### Finding the biaxial strain in the (001) plane at which LiInO (P4/mmm) reaches a target mean nearest-neighbour distance

The task is to find the biaxial strain in the (001) plane at which LiInO (P4/mmm) has a mean nearest-neighbour distance of 2.133 Å, to within 0.001 Å. Each run uses SevenNet-l3i5 in SevenNet. Runs can only be done at -2.25, -1.5, -0.75 and 0 %. Nothing in between is available.

The first run, at 0 %, gives 2.162 Å.

We know that stretching a crystal usually moves its atoms apart. With the value so far too high, the next setting to try is -0.75 %. It gives 2.152 Å.

A straight line through the two latest runs crosses the target at about -2.18 %. The run at -2.25 %, nearest to this, gives 2.133 Å.

The target of 2.133 Å is met within the tolerance, and the search finishes after three runs.